In this section, 14 crystals of space group P4mm were searched for one with a maximum zone-centre phonon frequency without LO shift of 281 cm⁻¹ to within 20 cm⁻¹. The runs were made one after another with LDA in CP2K 2026.2. The mean nearest-neighbour distance of each candidate was known from earlier calculations and is listed in the following table.

| candidate | mean nearest-neighbour distance (Å) |
|---|---|
| GaCuO2 | 1.964 |
| GeSnTeSe | 2.759 |
| Zn2HgSbP | 2.584 |
| Rb2Ca2SbAs | 3.147 |
| PbTiO3 | 1.982 |
| SnPbO3 | 2.099 |
| MgSnO2 | 2.039 |
| AlCuO2 | 1.906 |
| Zn4Te3Se | 2.608 |
| Ni4Te3Se | 2.434 |
| In2BiSb | 3.006 |
| Al2TlPC | 2.206 |
| PbZrO3 | 2.112 |
| Ti2InAg | 2.782 |

The selection was guided by earlier results for crystals of space group P4mm, in which the maximum zone-centre phonon frequency without LO shift was mostly lower where the mean nearest-neighbour distance was larger. The first candidate was PbZrO3, whose maximum zone-centre phonon frequency without LO shift came out at 579 cm⁻¹. The value lay above the target. The next candidate therefore had a larger mean nearest-neighbour distance: Zn4Te3Se, with 2.608 Å, which gave 237 cm⁻¹. A linear estimate from the last two results placed the target near a mean nearest-neighbour distance of 2.544 Å. The closest remaining candidate was Zn2HgSbP, with 2.584 Å, which gave 258 cm⁻¹. Too low a value led to Ni4Te3Se, whose mean nearest-neighbour distance of 2.434 Å was smaller. The calculation gave 265 cm⁻¹. This crystal was therefore the one sought, and the search ended after four runs.